The task: find the strain along [100] under uniaxial stress at which SrCaZrTiO6 (I-4) has a transverse strain of 0.24 %, give or take 0.05 %. Each trial is an LDA calculation run in the unnamed code. For this exercise, a calculation can be done at -2, -1, +1 and +2 %, but not in between or beyond these values.

As a starting point we take +2 %, which gives −0.50 %. So far the result is too low. Here it helps that a crystal that is stretched in one direction usually shrinks across it. Following that, we move to −1 %, which gives 0.26 %.

This meets the target of 0.24 % within the tolerance, which took two runs in all. If we interpolate between the runs, the value 0.24 % itself lies at about −0.92 %.